This search seeks the share of O replaced by S for which the density of MgO (P4_2/mnm) equals 2.397 g/cm³ within 0.030 g/cm³. All runs are LDA calculations in VASP. Only the settings 0, 37.5, 50 and 100 % are available for calculation.

Starting at 37.5 %, the result is 2.486 g/cm³. The value lies too high. To find which way to go, the next run is at 50 %, and it gives 2.401 g/cm³. The target is met within the tolerance. The search ends with this run.